Here we look for a strain along [111] under uniaxial stress that brings the volume per atom of LiMgSn (half-Heusler) to 21.26 Å³. The tolerance is 0.01 Å³. The runs use LDA in SIESTA. The calculations can be done at 0, +1, +2 and +3 %. No other settings are available.

First run: at 0 %, we get 21.01 Å³. The last value was too low. Since stretching a crystal usually gives it more volume, the right move is toward +1 %. The result there is 21.11 Å³.

The last step helped but did not reach the target. We go further, to +3 %. It gives 21.26 Å³. The search ends here, after three runs, since this result meets the target within the tolerance.